Finding the biaxial strain in the (010) plane that gives Sc4InN5 (Immm) a chosen in-plane stress

For Sc4InN5 (Immm), we search for the biaxial strain in the (010) plane that gives an in-plane stress of 5.84 GPa within 0.60 GPa. The calculations use PBE in GPAW. The available settings are -1.6, -0.8, +0.8 and +1.6 %, and no others.

The first run, at -0.8 %, gives -3.23 GPa. The value so far is too low. Since more stretching needs more tensile stress, the next run moves to +1.6 %, which gives 5.49 GPa. This is close enough to the target of 5.84 GPa, which ends the search after two runs.